### Which strain along [001] under uniaxial stress gives La3Al2FeO9 (P4/mmm) the wanted density

Question: which strain along [001] under uniaxial stress brings the density of La3Al2FeO9 (P4/mmm) to 6.51 g/cm³, within 0.01 g/cm³? Method: CHGNet 0.3.0 in the chgnet package. No setting other than -3, -1.5, 0, +1.5 and +3 % is open for a run.

The first run, at 0 %, gives 6.47 g/cm³. The last result was too low. The choice of the next setting follows from the fact that stretching a crystal usually lowers its density. That setting is -3 %. It yields 6.54 g/cm³. A linear estimate from the last two runs puts the target near -1.7 %. The run is made at -1.5 %, the closest available setting. The result is 6.51 g/cm³. That is within the allowed distance from 6.51 g/cm³. The search is complete.

All runs described above are listed below in the order they were made.

```
strain (%)	density (g/cm³)
0	6.47
-3	6.54
-1.5	6.51
```